The question addressed here is which of 15 films with (11-20) faces has an electron affinity of 4.88 eV, within 0.09 eV. The electron affinity is calculated with LDA in VASP 6.6.1 for one candidate at a time. The calculations start from crystal structures that had already been relaxed with PBEsol.

For each of the candidates, the band gap is known from previous calculations, as summarised in the table that follows.

```
candidate        crystal structure             film  band gap (eV)
GeSn4Te5(11-20)               R-3m            8.8 Å            0.3
TlSbPBr(11-20)                 R3m            7.9 Å            1.0
Li4NCl(11-20)                 R-3m            5.4 Å            1.4
NaBiS2(11-20)                 R-3m            4.0 Å            2.2
AlInSbAs(11-20)                R3m            8.6 Å            0.9
Al2AsP(11-20)                  R3m            9.9 Å            0.8
ScGaN2(11-20)                 P3m1            5.0 Å            1.5
CaPbS2(11-20)                 R-3m            4.1 Å            2.5
SrCdSnH2(11-20)               P3m1            7.1 Å            0.7
AlGaSbAs(11-20)               P3m1            8.4 Å            1.1
GaInAsN(11-20)                P3m1            7.5 Å            0.5
AgInTe2(11-20)                P3m1            9.1 Å            0.8
SiSnC2(11-20)                  R3m            6.6 Å            0.4
AlP(11-20)                wurtzite            5.8 Å            1.2
Ge(11-20)                 P6_3/mmc  4.0 Å, H-capped            2.6
```

Earlier results for films with (11-20) faces show that those with a larger band gap mostly have a smaller electron affinity, and this trend guides the choice of candidates.

The first candidate is AlInSbAs(11-20), and its electron affinity is calculated to be 4.28 eV.

With the value too low, the next choice is SiSnC2(11-20), which has a smaller band gap of 0.4 eV and gives 4.86 eV.

This is accordingly the crystal that the search set out to find.